### Locating the strain along [111] under uniaxial stress at which GaN (zinc blende) attains a given minimum direct gap

Using GPAW with r2SCAN+D3(BJ), we determine the strain along [111] under uniaxial stress at which the minimum direct gap of GaN (zinc blende) comes to 2.15 eV, allowing a tolerance of 0.01 eV. Runs are limited to 0, +0.75, +1.5 and +2.25 %, and no intermediate settings are available.

A first calculation is made at 0 % and gives 2.20 eV.

A value that is too high at the outermost setting leaves only one direction for the search. The next run therefore used +0.75 %, and the value obtained was 2.14 eV.

This agrees with the target of 2.15 eV within the tolerance, and the search ends after two runs.